The thickness of a film with (11-20) faces at which MgZnO2 (R3m) attains a given band gap

At what thickness of a film with (11-20) faces does the band gap of MgZnO2 (R3m) come to 2.082 eV, within 0.004 eV? This is settled by calculations with PBEsol in Quantum ESPRESSO. Calculations are available only at 4.9, 6.5, 8.1 and 9.7 Å.

At 9.7 Å, the first run yields 1.895 eV. The first run, at the extreme end of the available settings, gives a value below the target, so only the settings on one side remain. The next is 8.1 Å, which gives 1.943 eV. The target lies further on, and the run at 6.5 Å yields 2.080 eV. The result meets the target of 2.082 eV within the tolerance, so the search stops here.